## Biaxial strain in the (110) plane as a control on the band gap of Ga2InP3 (I-4m2)

Using PBEsol in ABINIT 10.8.3, the biaxial strain in the (110) plane is varied until the band gap of Ga2InP3 (I-4m2) lies within 0.010 eV of 0.958 eV. Runs are possible at 0, +0.75, +1.5 and +2.25 % only, so the answer has to be one of these settings.

The first run, at +2.25 %, gives 0.864 eV. Starting at the edge of the range produced a result that was too low. The search therefore continues on the one remaining side with +0.75 %, for which the calculation gives 1.049 eV.

From a linear estimate through the last two runs, the target lies near +1.49 %, so the next run is at +1.5 %, the closest setting available. It gives 0.957 eV. That result lies close enough to 0.958 eV, so no further run is needed.

Below, the runs are collected in the order in which they were performed.

| strain (%) | band gap (eV) |
|---|---|
| 2.25 | 0.864 |
| 0.75 | 1.049 |
| 1.5 | 0.957 |